We search 9 crystals of space group P-3m1 for one with a transverse speed of sound of 4.34 km/s, within 0.07 km/s, and calculate each candidate in turn with SevenNet-0 in SevenNet 0.13.0.

Earlier calculations give the mean nearest-neighbour distance for every candidate, as the following table shows.

```
candidate   mean nearest-neighbour distance (Å)
Mg3SeO2                                   2.299
Sn3TeSe2                                  3.061
HfTi2N3                                   2.168
Ti2VCN2                                   2.109
ScGaAu2O4                                 2.073
Zr2HfCN2                                  2.286
LaCe2O3                                   2.497
Sc9In2SnB3                                2.531
HfMo3N4                                   2.201
```

For crystals of space group P-3m1, earlier results link a larger mean nearest-neighbour distance to a lower transverse speed of sound in most cases, and we pick candidates accordingly.

For HfMo3N4, the first candidate, we get 3.41 km/s.

This is too low, so we move to a crystal with a smaller mean nearest-neighbour distance: Ti2VCN2, with 2.109 Å. It gives 4.33 km/s.

That makes this crystal the one we want, and we stop here.